Finding the share of O replaced by N that gives Cs2PbO3 (Cmcm) the wanted lattice parameter b

Problem: at which share of O replaced by N does the lattice parameter b of Cs2PbO3 (Cmcm) reach 7.8801 Å, to within 0.0060 Å? We answer this with PBEsol calculations in VASP. Keep in mind that calculations are available only at 0, 5.56, 8.33 and 16.67 %, so the answer has to be one of these settings.

The calculation at 0 % comes out at 7.7583 Å. A value that is too low at an extreme setting leaves only one direction open. Accordingly, 5.56 % was examined next, and it gave 7.8018 Å.

Fitting a straight line to the last two results suggests 15.6 %. Rounding to the nearest available setting, we run 16.67 % and get 7.8811 Å. The target is met within the tolerance, and the search is complete.